### The lattice parameter c of Zn3Hg2Te3S2 (Cm) as a function of share of Zn replaced by Mg

We search for the share of Zn replaced by Mg that brings the lattice parameter c of Zn3Hg2Te3S2 (Cm) to 17.638 Å within 0.020 Å, using SevenNet-l3i5+D3(BJ) in SevenNet. Runs are available at 0, 33.3, 50, 83.3 and 100 % and at no other setting.

The first run, at 33.3 %, gives 17.757 Å. This is too high, and one run does not show which way to go, so we try 50 % next. It gives 17.862 Å.

A straight line through the two latest points meets the target near 14 %. At 0 %, the closest available setting, we obtain 17.628 Å. With this the search reaches 17.638 Å within the tolerance and stops.